The pressure at which Cs2LiYCl6 (Fm-3m) reaches a target mean nearest-neighbour distance

The question is which pressure gives Cs2LiYCl6 (Fm-3m) a mean nearest-neighbour distance of 2.80 Å, within 0.01 Å. It is answered by calculations with PBE, carried out in the unnamed code. Calculations are available only at the following settings: 0, 1.5, 3 and 6 GPa.

The first setting tried is 3 GPa, and the value there is 2.74 Å. As the result to date is too low, and because pressure usually brings the atoms closer together, the search moves to 1.5 GPa. This gives 2.80 Å. The result agrees with the target of 2.80 Å within the tolerance, so the search stops here.